The aim was to find the share of Te replaced by Bi at which the lattice parameter b of Pt3Te4Se2 (Cm) reached 3.9983 Å within 0.0010 Å. This was determined from MACE-MPA-0 calculations in MACE 0.3.16. The grid of settings comprised 0, 4.17, 8.33 and 12.5 % only.

The search began at 4.17 %, where the value was 3.9835 Å. The result fell short of the target. With only one point available, the direction of change was unknown, and a further run at 0 % gave 3.9749 Å. From the last two points, a linear estimate put the target at roughly 11.3 %. The closest setting, 12.5 %, was used next and gave 3.9986 Å. This agreed with the target of 3.9983 Å within the tolerance, and no more runs were needed after three runs.